Looking for the right minimum direct gap among crystals that contain sulfur

There are 14 crystals that contain sulfur to choose from, and the target is a minimum direct gap of 2.3 eV, within 0.1 eV. Each candidate gets its own mBJ calculation in VASP. Before these calculations, the crystal structures had been relaxed with PBEsol.

Already on hand for all candidates is the mean atomic mass, given below.

\begin{tabular}{lr}
\hline
candidate & mean atomic mass (u) \\
\hline
CaZn2SeS2 (P3m1) & 52.3 \\
PbS2O5 (P2\_1/c) & 43.9 \\
Cd3Hg3SeS5 (Cm) & 98.2 \\
CsAgP2S6 (Imm2) & 49.5 \\
Zn3SeS2 (P3m1) & 56.5 \\
SbS2 (C2/c) & 62.0 \\
MgHg4S5 (I-4m2) & 98.7 \\
AlInS3 (R3c) & 47.6 \\
BaS3 (P-42\_1m) & 58.4 \\
MgZn2CdS4 (P3m1) & 49.5 \\
Pb5Se3S2 (C2/m) & 133.7 \\
Zn2Cd2SeS3 (P3m1) & 66.3 \\
Zn3Cd5Se7S (R3m) & 83.9 \\
MgCd4Se4S (Imm2) & 82.2 \\
\hline
\end{tabular}

Previous results offer a hint for crystals that contain sulfur: where the mean atomic mass is higher, the minimum direct gap is mostly smaller.

A calculation for SbS2 opens the search and yields 0.9 eV. To bring the value up, a crystal with a lower mean atomic mass is chosen: PbS2O5, at 43.9 u. It gives 5.2 eV. By a linear estimate from the last two results, the target lies near a mean atomic mass of 56.1 u. The closest remaining candidate is Zn3SeS2, at 56.5 u, which yields 3.1 eV. A linear estimate aims at a mean atomic mass of about 61.3 u, and BaS3, at 58.4 u, is the nearest candidate remaining. It gives 2.3 eV. That matches the target of 2.3 eV, so this crystal is the one sought.